**A target density of states near the Fermi level among crystals that contain potassium**

Among 10 crystals that contain potassium, find one with a density of states near the Fermi level of 0.96 states/eV per atom to within 0.02 states/eV per atom. Each candidate needs its own r2SCAN calculation in the unnamed code. The structures were relaxed beforehand with PBEsol. The known values of mean atomic mass for the candidates are as follows.

```
candidate  structure  mean atomic mass (u)
KFe2As2       I4/mmm                    60
KLaCrO3         Imm2                    46
K2Ga3Cd3         R3m                    78
K2Mg3Ga3         R3m                    45
K2Al3Ga3         R3m                    46
K2MnCoF6      P4/mmm                    31
K2Br3           R-3c                    64
KCrBiO3         Imm2                    58
KScNb2O6        Amm2                    37
KCrSbO3         Imm2                    43
```

Among crystals that contain potassium, a higher mean atomic mass mostly goes with a higher density of states near the Fermi level. We use this to choose the next candidate.

First up is KLaCrO3, with a result of 0.15 states/eV per atom. The result is below the target. We move to K2Br3, with a higher mean atomic mass of 64 u. Its result is 0.95 states/eV per atom. K2Br3 meets the target with 0.95 states/eV per atom. The search took two runs.